# Determination of the thickness of a film with (0001) faces at which Ti4Al3 (P6_3/m) attains a target density of states near the Fermi level

The thickness of a film with (0001) faces at which the density of states near the Fermi level of Ti4Al3 (P6_3/m) reaches 1.008 states/eV per atom, within 0.030 states/eV per atom, was sought by calculations at the r2SCAN level with VASP 6.6.1. Calculations can be performed only at the following settings: 4.5, 6.7, 9 and 11.2 Å.

Initially, 6.7 Å was used, and 1.091 states/eV per atom was obtained. The first value lies above the target. To establish which way to proceed, a second run was carried out at 9 Å. The result was 0.989 states/eV per atom. The target of 1.008 states/eV per atom is thus met within the tolerance, and the search is ended after two runs.